### Screening crystals that contain ruthenium for a target Fermi velocity

Which of 14 crystals that contain ruthenium reaches a Fermi velocity of 6.09 ×10⁵ m/s within 0.10 ×10⁵ m/s? We answer this by calculating each candidate in turn with PBEsol in Elk 10.4.9. A relaxation with PBE precedes these calculations and fixes the structures.

The known mean atomic mass of all candidates appears in the table below.

| candidate | mean atomic mass (u) |
|---|---|
| RuMo (R-3m) | 98.5 |
| AlRu (WC type) | 64.0 |
| NiIrRu2 (P3m1) | 113.3 |
| TiTaRu2 (Heusler) | 107.7 |
| TaAgRu2 (Heusler) | 122.7 |
| TaAlRu2 (P4/mmm) | 102.5 |
| NiPtRu2 (P4mm) | 114.0 |
| NbAgRu2 (Heusler) | 100.7 |
| NbAlRu2 (P4/mmm) | 80.5 |
| NiPtRu2 (P2/m) | 114.0 |
| TiRuSi2 (P4/mmm) | 51.3 |
| AlRu2Mo (Heusler) | 81.3 |
| Al2CoRu (Heusler) | 53.5 |
| TiAgRu2 (Heusler) | 89.5 |

The choice follows a trend in earlier results for crystals that contain ruthenium: a higher mean atomic mass usually comes with a lower Fermi velocity.

1. NiIrRu2 comes first and gives 3.87 ×10⁵ m/s.
2. The result falls short of the target. We therefore pick AlRu, whose mean atomic mass is lower at 64.0 u, and obtain 6.07 ×10⁵ m/s.

This crystal meets 6.09 ×10⁵ m/s, and the search concludes.